The aim of this part of the work was to locate the biaxial strain in the (001) plane for which the in-plane stress of Al4AsP3 (I-42m) equals 0.6 GPa within a tolerance of 0.1 GPa. The calculations were carried out with PBEsol in VASP 6.6.1. Since runs are possible only at -1, -0.5, +0.5 and +1 %, the answer is restricted to these values.

We began at +1 %, where the calculation yields 1.2 GPa.

It is known that more stretching needs more tensile stress. As the current result was too high, this pointed to +0.5 % as the next setting, and the run there gave 0.6 GPa. This is close enough to the target of 0.6 GPa to fall within the tolerance, which ended the search.